Screening point defects in crystals that contain boron for a target substitution energy

Target: a substitution energy of 5.56 eV, within 0.20 eV, among 8 point defects in crystals that contain boron. Candidates are calculated sequentially with PBEsol in the unnamed code.

The candidates and their change in volume per atom, as found in earlier calculations, are as follows.

```
candidate	crystal structure	defect	change in volume (%)
AlInB2P4	Amm2	Sn-doped, cell of 32 atoms	1.43
SiB3	Imma	Hg-doped, cell of 64 atoms	2.86
TiB2	P6/mmm	Sc-doped, cell of 24 atoms	1.88
BaGeB2O6	R-3	P-doped, cell of 40 atoms	3.52
CuBSe2	I-42d	I-doped, cell of 32 atoms	2.09
CoB	Pnma	Fe-doped, cell of 32 atoms	0.10
ZrB2	P6/mmm	Nb-doped, cell of 24 atoms	-1.38
MgB2	P6/mmm	Zn-doped, cell of 72 atoms	-0.28
```

Among point defects in crystals that contain boron, a larger change in volume per atom has mostly gone with a higher substitution energy in earlier results. The search uses this to decide which candidate to try.

For the first candidate, I-doped CuBSe2, the result is 2.20 eV. The result lies below the target. We therefore move to a larger change in volume per atom and try P-doped BaGeB2O6 (3.52 %), which gives 6.75 eV. A linear estimate from the last two results suggests a change in volume per atom of roughly 3.15 %. The nearest remaining candidate is Hg-doped SiB3, at 2.86 %, which yields 5.61 eV. The search stops at Hg-doped SiB3, which gives 5.61 eV and so meets the target of 5.56 eV after three runs.